## Search of crystals of space group P6_3mc for a given minimum direct gap

Search across 10 crystals of space group P6_3mc. Target minimum direct gap: 1.53 eV ± 0.10 eV. Each candidate is run with r2SCAN+D3(BJ) in GPAW. All structures were relaxed with PBE+D3(BJ) before these calculations.

The table lists the known mean atomic mass of each candidate.

```
candidate  mean atomic mass (u)
ZnPbTe2                   131.9
Zn2In2S5                   57.9
Ga2TeSe                    86.5
SiC                        20.0
SnS2                       60.9
GaSe                       74.3
Al2SeS                     41.2
GaInTe2                   109.9
GeC                        42.3
SnSe2                      92.2
```

Earlier results on crystals of space group P6_3mc show a trend: where mean atomic mass is higher, minimum direct gap is mostly smaller. Candidates are chosen with this in mind.

Run 1, GeC: 3.60 eV. Result too high. Next candidate GaInTe2, mean atomic mass 109.9 u, higher than before. Result 0.59 eV. Line through the last two results: mean atomic mass ≈ 88.8 u. Nearest candidate left is Ga2TeSe at 86.5 u. It gives 0.73 eV. Result too low. Next candidate SnS2, mean atomic mass 60.9 u, lower than before. Result 1.75 eV. From a linear estimate, the target lies at a mean atomic mass of about 66.4 u. GaSe has 74.3 u and yields 1.32 eV. Search closed without a match. From the results so far and the selection rule, the wanted crystal should have a mean atomic mass between 60.9 u and 74.3 u, but none of the untried candidates falls in that range. Closest result: 1.32 eV for GaSe.